Calculations with PBE in the unnamed plane-wave code were made for one candidate after another, to find among 10 films that contain indium one with a surface energy of 0.917 J/m² within 0.030 J/m². Before the search, the mean nearest-neighbour distance of each candidate was known from earlier calculations. The values were these.

| candidate | crystal structure | film | mean nearest-neighbour distance (Å) |
|---|---|---|---|
| AlGa2In2Sb5(11-20) | R3m | 6.8 Å | 2.74 |
| In2Ag(101) | I4/mcm | 6.7 Å | 2.89 |
| ScAl2InO6(001) | P2_1/c | 7.7 Å | 1.85 |
| In4AuPt(11-20) | R-3m | 7.0 Å | 2.79 |
| InBPN(11-20) | P3m1 | 6.8 Å | 1.76 |
| InBi(11-20) | NiAs type | 4.3 Å | 3.14 |
| Mn3Ga2InNi6(10-10) | P-3m1 | 3.6 Å | 2.39 |
| In3Ni2(0001) | P-3m1 | 5.4 Å | 2.70 |
| In2PN(11-20) | P3m1 | 5.8 Å | 2.24 |
| In2Ni3Sb2(010) | Cm | 10.2 Å | 2.58 |

Since earlier results for films that contain indium had mostly paired a larger mean nearest-neighbour distance with a lower surface energy, this relation was used to pick the next candidate. The search started with In2Ag(101), for which the result was 0.469 J/m². A result that low called for a smaller mean nearest-neighbour distance. The next candidate, Mn3Ga2InNi6(10-10), with a mean nearest-neighbour distance of 2.39 Å, gave 1.701 J/m². A straight line through the last two results put the target at a mean nearest-neighbour distance of about 2.71 Å. Of the remaining candidates, In3Ni2(0001) (2.70 Å) came nearest and gave 0.919 J/m². With this result, the crystal that had been sought was found after three runs.